**VPt4Ge (P-6m2): the biaxial strain in the (0001) plane required for a given volume per atom**

It was to be found at which biaxial strain in the (0001) plane the volume per atom of VPt4Ge (P-6m2) comes to 14.83 Å³, within 0.04 Å³. For this, calculations were run with r2SCAN in VASP. Only -2.4, -1.2, 0, +1.2 and +2.4 % are available as settings for these runs.

A value of 15.57 Å³ was obtained from the first run, at +2.4 %.

It is known that stretching a crystal usually gives it more volume. With the current value too high, the search was therefore moved to +1.2 %, where 15.35 Å³ was found.

A straight line through the last two results gives about −1.6 % for the target. The nearest available setting is −1.2 %, which gave 14.97 Å³.

A linear estimate from the last two runs puts the target at about −2.1 %, so the nearest setting available, −2.4 %, was used next. It gave 14.82 Å³.

The search was finished after four runs: at −2.4 %, 14.82 Å³ was obtained, which meets the target of 14.83 Å³.